### Target lattice parameter c of In3Cu2Sn (Amm2): determination of the required pressure

Sought is the pressure at which In3Cu2Sn (Amm2) has a lattice parameter c of 16.814 Å, within 0.020 Å. Calculations with r2SCAN in GPAW are used. Results can be obtained at 0, 1.5, 3 and 4.5 GPa and at no intermediate or additional settings.

The first run, at 0 GPa, gives 17.307 Å. It is known that pressure usually shortens the lattice parameters. With the current value too high, 1.5 GPa was therefore chosen next, and 17.110 Å was obtained. Not far enough yet. The next run is made further on, at 4.5 GPa, and gives 16.809 Å. This result lies within the tolerance of the target value, so no further runs were made. An exact 16.814 Å would correspond to about 4.45 GPa, as interpolated between the runs.